The task is to set the biaxial strain in the (10-10) plane so that the volume per atom of WSiC2 (P6_3mc) is 11.29 Å³, give or take 0.03 Å³. We use PBE calculations in GPAW 26.7.0. The runs are limited to -3.6, -2.4, -1.2 and 0 %.

We begin with a run at −1.2 %. It gives 11.61 Å³.

The result was too high, so the setting had to change. From physics, stretching a crystal usually gives it more volume. This points to −2.4 %, which gave 11.44 Å³.

From the last two runs, a straight line puts the target near −3.5 %. We use −3.6 %, which is nearest. This gives 11.29 Å³.

So the target of 11.29 Å³ is met within the tolerance. It took three runs.

The next table shows every run in the order it was done.

```
strain (%)  volume per atom (Å³)
−1.2                       11.61
−2.4                       11.44
−3.6                       11.29
```